Biaxial strain in the (10-10) plane needed for a target in-plane stress in Be (hcp)

The biaxial strain in the (10-10) plane giving Be (hcp) an in-plane stress of -2.75 GPa (within 0.50 GPa) is sought. Each run uses PBEsol in Quantum ESPRESSO 7.5. Runs are available only at -1.5, -0.75, +0.75 and +1.5 %.

Initial setting -1.5 %, result -5.51 GPa. The result is too low, and more stretching needs more tensile stress. That points to +0.75 %, which was run next and gives 2.50 GPa. From a linear fit to the last two runs, target near -0.72 %. Closest setting -0.75 % gives -2.70 GPa. This is within the tolerance around the target of -2.75 GPa, so the search ends here after three runs.